## Search for the biaxial strain in the (110) plane at which CsPbBr2Cl (P4/mmm) reaches a given band gap

Task: find the biaxial strain in the (110) plane at which the band gap of CsPbBr2Cl (P4/mmm) reaches 1.80 eV, within 0.01 eV. Each run calculates the band gap with HSE06 in PySCF 2.15.1. Structure relaxation was done separately, with LDA. Calculations can be run at -1, 0, +1 and +2 % and at no other settings.

The search starts at 0 % with a result of 1.92 eV. This is too high, and one run does not show which way to go, so a second run is made at +1 %. It gives 1.95 eV.

Since the last step led away from the target, the search turns to −1 %, which gives 1.80 eV. The result lies within the tolerance of the target, and the search stops after three runs.